The aim of this search is the share of Na replaced by W that brings the volume per atom of Na (Pm-3n) to 28.7 Å³ within 1.0 Å³. All runs use PBE in VASP 6.6.1. I can only run calculations at the following settings: 0, 12.5, 87.5 and 100 %.

At 100 % I get 16.4 Å³.

First run: extreme setting, value too low. Remaining settings lie on one side. Run at 12.5 % gives 29.1 Å³. This meets the target within the tolerance, so I concluded the search after two runs.